**Finding the strain along [100] under uniaxial stress at which GaInTeSe (Ima2) reaches a given volume per atom**

Consider GaInTeSe (Ima2). Calculations with r2SCAN in the unnamed code are used to find the strain along [100] under uniaxial stress at which its volume per atom equals 28.91 Å³, to within 0.02 Å³. The setting cannot be varied freely here, because results can be obtained at -1, 0, +1 and +2 % and at no other values.

A first calculation at 0 % yields 28.63 Å³. So far the value is too low. Since stretching a crystal usually gives it more volume, the next setting should lie on the side that corrects this, and we therefore try +1 %, which gives 28.76 Å³. A linear estimate from the last two points puts the target at roughly +2.2 %, so the next run is at +2 %, the nearest setting we can use. It yields 28.90 Å³. Since this is close enough to the target of 28.91 Å³, no further runs are needed.

The following table brings the runs together in the order in which they were made, so the steps of the exercise can be followed at a glance.

```
strain (%)  volume per atom (Å³)
0                          28.63
1                          28.76
2                          28.90
```